In this section I look for the share of As replaced by Sb that brings the lattice parameter a of GaIn3As3P (Pmm2) to 4.20 Å, within 0.01 Å, with calculations done in VASP 6.6.1 at the r2SCAN level. Only the settings 0, 33.3, 66.7 and 100 % were available for the runs.

Starting at 33.3 %, the calculation returns 4.28 Å. As the value so far is too high and one run gives no direction, a second calculation at 66.7 % was carried out, with the result 4.35 Å.

Because the last step was in the wrong direction, 0 %, on the opposite side, was tried next, and it gives 4.20 Å. This meets the target of 4.20 Å within the tolerance, which brought the search to an end.